This section locates the share of Rb replaced by Cs at which the calculated refractive index of RbH (rock salt) equals 1.81, within 0.01. All runs use PBEsol in Quantum ESPRESSO. Calculations are available only at 0, 25, 50, 75 and 100 %.

At 50 %, the initial calculation yields 1.77.

This is too low, and one run does not show which direction raises it. A second run at 100 % gives 1.81. With 1.81 at 100 %, the target is reached. In total, two runs were needed.